## Searching among crystals of space group I4_1/amd for a given bulk modulus

Our goal is a crystal with a bulk modulus of 220 GPa, within 4 GPa, among 9 crystals of space group I4_1/amd. With r2SCAN in the unnamed plane-wave code, we calculate one candidate at a time until we find one. Before starting, we gather the formation energy of each candidate from earlier calculations in the following table.

| candidate | formation energy (eV/atom) |
|---|---|
| WB | -0.38 |
| TaAlO4 | -3.11 |
| TiO2 | -3.33 |
| SrWO4 | -2.84 |
| TiB | -0.87 |
| HfO2 | -3.77 |
| Co3Ni2Pt | -0.07 |
| ZrO2 | -3.70 |
| ThSiO4 | -3.63 |

We can guide the search with a trend seen in earlier results for crystals of space group I4_1/amd: where the formation energy is higher, the bulk modulus is mostly higher as well. The calculation for HfO2, our first candidate, yields 195 GPa. Too low. A crystal with a higher formation energy should bring us closer, so we try TiO2 with -3.33 eV/atom, which gives 199 GPa. From the last two results, a linear estimate gives a formation energy of roughly -1.02 eV/atom. Among the candidates left, TiB is nearest with -0.87 eV/atom. The result is 217 GPa. This matches the target of 220 GPa, so the search stops after three runs.